Here the search is over 9 crystals that contain cobalt for a net spin moment per atom outside the frozen 4f shells of 1.82 μB, allowing 0.02 μB. The calculations are done one at a time with PBE in VASP. The volume per atom values below come from earlier calculations, one for each candidate.

| candidate | structure | volume per atom (Å³) |
|---|---|---|
| Nd6Mg4Co12Pd | Im-3m | 17.78 |
| DyFe8Co4 | I4/mmm | 12.63 |
| Ho3GaCo3 | Cmcm | 18.47 |
| Dy2Co3Cu9Si7 | P-6 | 13.57 |
| Ho6GaCo2 | Immm | 23.72 |
| Dy3Ga2Co6 | Im-3m | 15.84 |
| Nd2Zn3Co2Sn | Cmcm | 19.78 |
| Ho2Ga3Co | P6_3/mmc | 18.14 |
| La3Dy2CoPb3 | P6_3/mcm | 29.96 |

Among crystals that contain cobalt, the earlier results show a trend: a larger volume per atom mostly comes with a smaller net spin moment per atom outside the frozen 4f shells. This tells us where to look. I started with Ho2Ga3Co, whose net spin moment per atom outside the frozen 4f shells comes out as 0.06 μB. Since the result is too low, I moved to a crystal with a smaller volume per atom, namely DyFe8Co4 (12.63 Å³), which gives 1.83 μB. With this result the crystal counts as a match for 1.82 μB, and no further candidates need to be checked.